Finding the biaxial strain in the (001) plane that gives NiSi (Pnma) a chosen strain normal to the plane

At which biaxial strain in the (001) plane does the strain normal to the plane of NiSi (Pnma) reach 2.228 %, within 0.200 %? Calculations with PBE in GPAW 26.7.0 answer this. Runs can be made at -2, -1, +1 and +2 % only.

At +2 %, the first result is -2.097 %.

The result so far was too low. Since a crystal that is stretched in a plane usually gets thinner across it, the next run used +1 %. It gave -1.091 %.

A straight line through the last two runs reaches the target at about -2.3 %. The nearest available setting is -2 %. It gives 2.117 %.

The result lies within the tolerance. No further runs were needed.

All runs are given in the following table. They appear in the order in which they were made.

```
strain (%)  normal strain (%)
2                      -2.097
1                      -1.091
-2                      2.117
```